### Crystals of space group Fm-3m screened for density

The task is to find, among 8 crystals of space group Fm-3m, one with a density of 2.59 g/cm³, within 0.20 g/cm³. Candidates are calculated one by one with PET-OMat-S in UPET.

The table lists the mean atomic mass of each candidate, which is already known:

```
candidate   mean atomic mass (u)
Pd7Sb                      108.3
WPb3S6                      99.8
Pt7Sb                      185.9
Ni3Sb                       74.5
Ni7Sb                       66.6
Mn6FeIrN2                   60.6
Sr2MgWO6                    47.9
Li6VBr2Cl6                  31.0
```

Among crystals of space group Fm-3m, those with a higher mean atomic mass mostly have a higher density. We use this trend to choose the next candidate.

1. Sr2MgWO6 is calculated first and gives 6.16 g/cm³.
2. The result is above the target, so we pick a crystal with a lower mean atomic mass. This is Li6VBr2Cl6, with 31.0 u. It yields 2.63 g/cm³.

The result matches the target within the tolerance. The search ends with this crystal after two runs.